At which pressure does CrCd2O4 (I4/mmm) have a mean nearest-neighbour distance of 1.9853 Å, within 0.0030 Å? To be answered by PBE calculations in VASP 6.6.1. Runs are available only at 0, 5, 10 and 15 GPa.

Initial setting 15 GPa, result 1.9518 Å.

The result is too low, and pressure usually brings the atoms closer together. That points to 5 GPa, which was run next and gives 1.9848 Å.

That meets the tolerance. No further runs needed.